## CdPbS2 (R3m): steering its lattice parameter c with the pressure

For CdPbS2 (R3m), the goal is a lattice parameter c of 46.1685 Å, with a tolerance of 0.0400 Å. The setting to vary is the pressure, and each run is a PET-OMat-S calculation in UPET. The available runs cover 0, 2, 4 and 6 GPa and nothing in between.

The search opens at 6 GPa, where the result is 45.8492 Å. So far the result is too low, and pressure usually shortens the lattice parameters. That points the search toward 2 GPa, where the value becomes 46.1461 Å. This lies close enough to the target to end the search.